The question was what biaxial strain in the (001) plane brings the effective hole mass of Mg3Cd2O5 (Immm) to 1.705 mₑ, give or take 0.008 mₑ. I searched for the answer with PBE in VASP. I should mention that the geometries were relaxed beforehand with PBEsol. The settings available to me are 0, +1, +2 and +3 %, and nothing in between.

My first run, at 0 %, gave 1.540 mₑ. The value from my first run was too low, and that run had used the last setting available in that direction. That left one side only, so I tried +1 % and got 1.587 mₑ. A linear estimate from the two latest runs gives about +3.5 %. The nearest available setting is +3 %, and there the result was 1.706 mₑ. This is close enough to 1.705 mₑ, and the search ended with that run.